Finding a crystal with a given bulk modulus among crystals of space group R-3m

The search runs over 9 crystals of space group R-3m. The target bulk modulus is 48.81 GPa, within 8.00 GPa. One candidate at a time gets a PET-MAD-S 1.6 calculation in UPET 0.3.1.

We start from what earlier calculations give us. That is the volume per atom of every candidate, listed below.

| candidate | volume per atom (Å³) |
|---|---|
| La2CF | 19.78 |
| ZrAlN2 | 10.27 |
| Hf5CN4 | 11.82 |
| LiAg4Sb2 | 20.36 |
| V2SiC | 11.37 |
| Ti4NbN5 | 9.77 |
| Hf3PtS8 | 22.30 |
| Hf8C5 | 15.16 |
| YSc2Al2N5 | 10.70 |

Earlier results for crystals of space group R-3m show a trend. Those with a larger volume per atom mostly have a lower bulk modulus. We use this to guide the choice.

1. The first candidate is Hf5CN4. Its bulk modulus comes out at 224.46 GPa.
2. That is too high. So we want a crystal whose volume per atom is larger. We take LiAg4Sb2, with a volume per atom of 20.36 Å³. It gives 45.30 GPa.

That result falls inside the tolerance. The search ends here with this crystal, after two runs.